Which biaxial strain in the (001) plane gives Sr2TaAlO6 (P4/mmm) an in-plane stress of 3.37 GPa? We accept results within 0.80 GPa. The calculations use VASP 6.6.1 with PBEsol. The available settings are -2, -1, +1 and +2 %. Runs at any other setting are not possible.

The first setting is -1 %. It gives -4.30 GPa.

The last run gives a value that is too low. The next setting follows from the fact that more stretching needs more tensile stress. It is +1 %, and it gives 3.88 GPa.

It is within the tolerance. So two runs were enough to reach the target.